Calculations with LDA in CP2K are made for one candidate at a time, to find which of 14 crystals that contain zinc has an effective electron mass of 0.36 mₑ within 0.01 mₑ. Earlier calculations give the following values of the minimum direct gap for the candidates.

| candidate | structure | minimum direct gap (eV) |
|---|---|---|
| Mg3ZnSe4 | R-3m | 1.00 |
| Zn2CdS3 | I-4m2 | 1.48 |
| ZnGa2Te4 | I-4 | 1.13 |
| ZnCd2Te3 | Imm2 | 0.83 |
| ZnSiO3 | R32 | 3.88 |
| ZnCdSn2O6 | R3 | 1.33 |
| InGaZnO4 | R3m | 1.16 |
| ZnCd2SnO4 | Pmm2 | 1.58 |
| ZnCd5SeS5 | P2 | 0.87 |
| Mg2Zn2CdTe5 | I-4m2 | 1.36 |
| ZnCd3Te2Se2 | Cm | 0.40 |
| ZnSn3O4 | Amm2 | 1.99 |
| MgZn3O4 | P3m1 | 1.11 |
| ZnSnN2 | R-3m | 0.79 |

Earlier results for crystals that contain zinc indicate that a larger minimum direct gap mostly comes with a larger effective electron mass, and the candidates are chosen with this in mind.

1. An effective electron mass of 0.24 mₑ is obtained for the first candidate, Mg3ZnSe4.
2. As the value is too low, Zn2CdS3 is calculated next, its minimum direct gap being larger at 1.48 eV. The result is 0.14 mₑ.
3. For Zn2CdS3, the value departs from the target against expectation. Evidently more than the minimum direct gap matters, and further candidates are calculated. As the value is too low, ZnSn3O4 is calculated next, its minimum direct gap being larger at 1.99 eV. The result is 0.36 mₑ.

The target is met by this crystal, so no further candidates are examined.